The target is a volume per atom of 11.671 Å³ for TaAsO4 (Cmmm), with a tolerance of 0.010 Å³. The setting varied is the pressure. Each run uses LDA in SIESTA 5.4.2. Calculations are available only at 0, 1.5, 3 and 4.5 GPa.

Run 1 is at 1.5 GPa and gives 11.770 Å³.

A result that is too high calls for a change of setting. The change is chosen because pressure lowers the volume per atom. 3 GPa is taken next. It yields 11.672 Å³. This value is close enough to the target. The search is complete.